## Finding the thickness of a film with (11-20) faces that gives CoRh (WC type) a target mean nearest-neighbour distance

The goal is the thickness of a film with (11-20) faces that brings the mean nearest-neighbour distance of CoRh (WC type) to 2.432 Å, within 0.003 Å. We calculate with PET-OMat-S in UPET. A run is possible at 3.9, 5.2, 6.5 and 7.8 Å, and at no setting in between or beyond.

A first run at 5.2 Å returns 2.487 Å.

That is too high, and one run does not show which way to go, so a second run follows at 3.9 Å. It gives 2.434 Å. The result is close enough to the target, and no further run is needed.